Matching a wanted Debye temperature within crystals that contain germanium

Goal: find, among 13 crystals that contain germanium, one with a Debye temperature of 309.0 K (±10.0 K). Each candidate is calculated in turn with LDA in CP2K.

Here are the candidates with their volume per atom, taken from earlier calculations:

| candidate | structure | volume per atom (Å³) |
|---|---|---|
| Si3Ge5 | P-43m | 20.882 |
| GeSn2TeSe3 | Cm | 25.724 |
| GeSn2Te2Se2 | C2/m | 26.925 |
| SiGe4Sn3 | P-43m | 25.393 |
| GeSnTeSe | R3m | 25.972 |
| Si3Ge5Sn2 | Imm2 | 22.965 |
| GeC | wurtzite | 11.430 |
| SiGe | rock salt | 17.011 |
| Si5Ge3Sn2 | R3m | 22.461 |
| Ge7Sn | P-43m | 23.187 |
| Zn2GePbP4 | I-4 | 20.819 |
| GeBi2Te2Se2 | R-3m | 27.199 |
| GeSnTe2 | P4/mmm | 28.061 |

Among crystals that contain germanium, those with a larger volume per atom have mostly had a lower Debye temperature in earlier results. That guides which candidate to try.

1. The first candidate is GeC, with a Debye temperature of 766.6 K.
2. Above the target. A larger volume per atom is tried with SiGe4Sn3 (25.393 Å³), which gives 307.2 K.

This crystal fits, so the search stops.